The question addressed is which pressure gives HfSnO4 (Cmmm) a lattice parameter c of 3.1720 Å to within 0.0010 Å. The answer comes from a series of PBEsol calculations in VASP. Runs are possible only at the following settings: 0, 2.5, 5 and 7.5 GPa.

The initial run is made at 0 GPa and returns 3.1947 Å. It is known that pressure usually shortens the lattice parameters. With the value so far too high, the workflow continues on the side this indicates and calculates 5 GPa, which yields 3.1797 Å.

A straight line through the last two runs reaches the target at about 7.6 GPa. The nearest available setting is 7.5 GPa, which gives 3.1727 Å. With this, the target of 3.1720 Å is met within the tolerance, and no further runs are needed.